Target: formation energy of -0.1923 eV/atom for IrTe2 (C2/m), within 0.0050 eV/atom. Setting to vary: share of Te replaced by Se. Calculations with PBE in CP2K 2026.2. Settings are limited to 0, 16.7, 50, 83.3 and 100 %. Other values cannot be run.

First calculation at 83.3 % gives -0.2623 eV/atom. Too low. One run does not show which way to go. Second run at 16.7 %: -0.1918 eV/atom. This is within the tolerance of the target. The search ends. Interpolation puts exactly -0.1923 eV/atom at roughly 17.2 %.